# Search for a target maximum zone-centre phonon frequency without LO shift among crystals of space group Cmmm

The aim is to find, among 11 crystals of space group Cmmm, one with a maximum zone-centre phonon frequency without LO shift of 184 cm⁻¹ to within 4 cm⁻¹. Candidates are calculated one after another using EAM in LAMMPS 22 Jul 2025.

For each candidate, the mean nearest-neighbour distance is known from earlier calculations and is given here.

| candidate | mean nearest-neighbour distance (Å) |
|---|---|
| Fe2Ni9Pd | 2.4857 |
| Fe3Ni2Pt | 2.5023 |
| Co2NiPt | 2.5482 |
| Fe4Co3Pd | 2.4660 |
| AgW | 2.7599 |
| Fe2Ni9Pt | 2.4736 |
| NiCu7 | 2.5408 |
| Ag3Au | 2.8558 |
| CoNi2Pd | 2.5743 |
| CuPd3 | 2.7120 |
| Co2NiPt3 | 2.6060 |

Previous results show a trend within crystals of space group Cmmm: a larger mean nearest-neighbour distance mostly goes with a lower maximum zone-centre phonon frequency without LO shift. The search uses this to choose.

1. First in line is Co2NiPt. Its calculated maximum zone-centre phonon frequency without LO shift is 284 cm⁻¹.
2. Too high a result leads to Ag3Au, a candidate with a larger mean nearest-neighbour distance (2.8558 Å). The calculation gives 182 cm⁻¹.

In total two runs were needed to find the crystal that was looked for.